# Screening of crystals of space group P6_3mc for a target value of band gap

Among 10 crystals of space group P6_3mc, a crystal with a band gap of 2.6 eV ± 0.1 eV is sought. Candidates are calculated one after another using VASP 6.6.1 at the PBE level.

For each candidate, the formation energy has been obtained in earlier calculations. These values are listed here.

```
candidate	formation energy (eV/atom)
NaGaBiI	-0.01
MgZnSe2	-0.97
PbS	-0.49
HfGeO4	-2.49
WMo3N4	-0.38
VSiC2	0.07
Mg2HgS3	-0.98
OsBC	0.50
NbCrAlC	-0.34
MgSe	-1.26
```

In earlier results for crystals of space group P6_3mc, the formation energy and the band gap mostly move in opposite directions: a higher formation energy goes with a smaller band gap. This trend is used in selecting the next candidate.

PbS was calculated first and yielded 0.6 eV.

Being below the target, the result points to a lower formation energy. For MgSe (formation energy -1.26 eV/atom), the calculation gave 2.5 eV.

With this result inside the tolerance, the search among the crystals was concluded after two runs.